To find the biaxial strain in the (0001) plane that brings the volume per atom of Li2Ga4PtRh (R-3m) to 14.3 Å³, within a tolerance of 0.1 Å³, a sequence of r2SCAN calculations was run with the unnamed plane-wave code. In practice this question can only be addressed at -1, 0, +1 and +2 %, since these are the only settings at which runs are possible.

A calculation at 0 % provides the starting value of 13.9 Å³. The result so far was too low, and since stretching a crystal usually gives it more volume, the next run used +2 %, which gave 14.3 Å³. This value is within the tolerance of the target, so no further runs were needed, and the search was complete after two runs.